## Search among films with (010) faces for a target ionisation energy

From a set of 12 films with (010) faces, a crystal with an ionisation energy of 5.368 eV, allowing a deviation of 0.100 eV, is to be found. Each candidate is calculated individually in GPAW 26.7.0 at the HSE06@PBE level. Prior to these calculations, all structures were relaxed with PBE.

The band gap of each candidate, known from earlier calculations, is listed below.

| candidate | crystal structure | film | band gap (eV) |
|---|---|---|---|
| Ga3AlAs4(010) | Cm | 8.1 Å | 2.03 |
| Si2Sn(010) | Imm2 | 12.4 Å, H-capped | 1.17 |
| GaAlN2(010) | Cm | 7.9 Å | 3.32 |
| Ga2Se3(010) | Cc | 6.0 Å | 2.34 |
| MgSn2O3(010) | P2_1/m | 8.0 Å | 2.36 |
| ZnSiN2(010) | Pna2_1 | 15.8 Å | 3.94 |
| AlB2N3(010) | Cm | 4.0 Å | 2.35 |
| TlAgTe(010) | Pnma | 4.9 Å | 1.10 |
| Ge5Te4S(010) | Cm | 4.2 Å | 1.24 |
| Ge2TeS(010) | Cm | 4.0 Å | 1.68 |
| Zr2HfO6(010) | – | 8 Å, Hf at the surface | 3.49 |
| K2NaAlAs2(010) | Ibam | 7.6 Å | 1.17 |

Earlier results for films with (010) faces show that those with a larger band gap mostly have a higher ionisation energy. This is used to guide the choice of candidates.

A first calculation is made for AlB2N3(010), yielding 6.109 eV. A smaller band gap is sought in the next candidate because the last result lies above the target. This leads to Ge2TeS(010), with 1.68 eV, which gives 5.387 eV. This is within the tolerance around the target of 5.368 eV, so this crystal is the one sought. The search is ended after two runs.